Change in volume per atom as a selection criterion for point defects in crystals that contain arsenic

A crystal is sought among 11 point defects in crystals that contain arsenic whose change in volume per atom lies within 0.20 % of 2.25 %. The candidates are calculated in turn with PET-OMat-S+D3(BJ), run in UPET. The distance to the site's neighbours of each candidate is known from earlier calculations and is listed below.

| candidate | crystal structure | defect | mean distance to neighbours (Å) |
|---|---|---|---|
| In3SbAsP | Pm | Te-doped, cell of 24 atoms | 2.8797 |
| KHgAs | P6_3/mmc | 25% Sn | 2.7792 |
| GaAlAs2 | R3m | Si-doped, cell of 28 atoms | 2.3963 |
| AlGaSbAs | P3m1 | 12.5% O | 2.3164 |
| GaInAsP | P3m1 | Ge-doped, cell of 36 atoms | 2.4010 |
| Al5As2P3 | R3m | Ge-doped, cell of 40 atoms | 2.4407 |
| In2AsP | P3m1 | 8.33% Si | 2.5457 |
| Ga4InAs3P2 | R3m | Ge-doped, cell of 40 atoms | 2.4548 |
| AlIn3As2P2 | Pmm2 | N-doped, cell of 32 atoms | 2.2264 |
| Al8BiAs7 | Pmm2 | Si-doped, cell of 32 atoms | 2.4372 |
| AlGa5As3P3 | Cm | Sn-doped, cell of 36 atoms | 2.5470 |

For point defects in crystals that contain arsenic, earlier results indicate that a larger distance to the site's neighbours mostly goes with a larger change in volume per atom. The search uses this relation.

The calculation for Si-doped GaAlAs2, the first candidate, gives a change in volume per atom of -0.44 %.

The last value is too low. Choosing a larger distance to the site's neighbours leads to Sn-doped AlGa5As3P3, with a distance to the site's neighbours of 2.5470 Å, which gives 1.58 %.

The result is below the target. The next candidate should have a larger distance to the site's neighbours, and KHgAs with 25% Sn (distance to the site's neighbours 2.7792 Å) gives 4.81 %.

In all, three runs were made, with 2.25 % as the aim. The results and the guiding rule narrow the distance to the site's neighbours of the wanted crystal to the range from 2.5470 Å to 2.7792 Å. No candidate still untried lies in this range, so the search closes without a match. The best result was Sn-doped AlGa5As3P3's, at 1.58 %.